The goal is to find the strain along [0001] under uniaxial stress that gives Li2TaNbO6 (R-3) a minimum direct gap of 4.915 eV, within 0.006 eV. Calculations with HSE06@PBE in GPAW are used for this. These calculations start from structures that had already been relaxed with PBEsol. The calculations can only be done at -3.6, -2.4, -1.2 and 0 %.

At 0 %, the first run gives 4.931 eV.

A value above the target at the end of the range leaves only one direction open. The run with -1.2 % comes next and gives 4.917 eV. The target of 4.915 eV is met within the tolerance. The search took two runs.